Which thickness of a film with (11-20) faces gives HgSe (wurtzite) a minimum direct gap of 1.4 eV, allowing 0.1 eV? The answer comes from calculations with PBEsol, run in GPAW 26.7.0. Runs can only be done at 4.3, 6.5, 8.7 and 10.9 Å. Nothing in between is available.

We start at 10.9 Å and obtain 0.6 eV. Run 1 was at an end of the available range. The value was too low. The search continues on the one remaining side. Setting 8.7 Å gives 0.8 eV. Right direction, but too short a step. The run at 6.5 Å, further on, yields 1.1 eV. The last step went the right way but not far enough, so the next run is at 4.3 Å. It gives 1.4 eV. After four runs, the setting 4.3 Å gives 1.4 eV and meets the target.